For ZrHf3O8 (P-42m), the biaxial strain in the (001) plane is sought at which the band gap equals 4.804 eV to within 0.020 eV. The calculations use r2SCAN in VASP 6.6.1. The crystal structures had been relaxed beforehand with a different method, PBE. Runs can be carried out at the following settings only: 0, +0.8, +1.6 and +2.4 %.

At 0 %, the first calculation yields 4.949 eV. The first value, obtained at the extreme setting, exceeds the target. Only one side is left open, and the next run, with +1.6 %, gives 4.643 eV. A linear estimate through the two latest runs gives about +0.76 %. The run at the nearest setting, +0.8 %, yields 4.809 eV. This is within the tolerance, and the search ends here.